### Finding the biaxial strain in the (11-20) plane that sets the density of YAlPd (P-62m)

The density of YAlPd (P-62m) should come to 6.507 g/cm³, give or take 0.008 g/cm³. We vary the biaxial strain in the (11-20) plane and compute the density with PET-OMAD-S in UPET 0.3.1. The available settings are -3, -2, -1 and 0 %. No other settings can be run.

First run: 0 %, giving 6.352 g/cm³.

The value so far is too low. Since stretching a crystal usually lowers its density, the next setting is −2 %. It gives 6.458 g/cm³.

A straight line through the last two runs reaches the target near −2.9 %. The closest available setting is −3 %, which gives 6.503 g/cm³.

This is within the tolerance, so the search ends.